The problem is to find which of 8 crystals with the cubic perovskite structure that contain chlorine has an effective electron mass of 0.422 mₑ, within 0.001 mₑ. The effective electron mass is calculated with r2SCAN in GPAW 26.7.0, for one candidate at a time. Earlier work has established the band gap of all candidates. The values are as follows.

```
candidate  band gap (eV)
KPbCl3              2.38
CsPbCl3             2.40
CsGeCl3             0.94
CsCdCl3             2.46
CsSrCl3             5.76
RbPbCl3             2.38
LiCdCl3             2.58
CsZnCl3             2.04
```

Since earlier results for crystals with the cubic perovskite structure that contain chlorine show that a larger band gap mostly accompanies a larger effective electron mass, we let the band gap guide the choice. We begin with CsCdCl3, for which the calculation gives 0.273 mₑ. This is too low, so a crystal with a larger band gap is taken next: CsSrCl3, with a band gap of 5.76 eV. It gives 0.422 mₑ. The value is within the tolerance of the target, and this crystal is the one sought.